At which pressure does the change in volume per atom of KCaZrTaO6 (F-43m) reach −2.03 %, give or take 0.10 %? Calculations with r2SCAN in VASP can answer that. Only 2, 4, 6 and 8 GPa are available as settings for the runs.

To begin with, a run at 2 GPa gives −1.05 %. The opening run sat at one end of the range of settings, and its value was too high. With only one direction left to explore, we move to 4 GPa, which produces −2.04 %. With this result inside the tolerance, the search is complete after two runs. To hit −2.03 % exactly, interpolation between the runs points to roughly 3.98 GPa.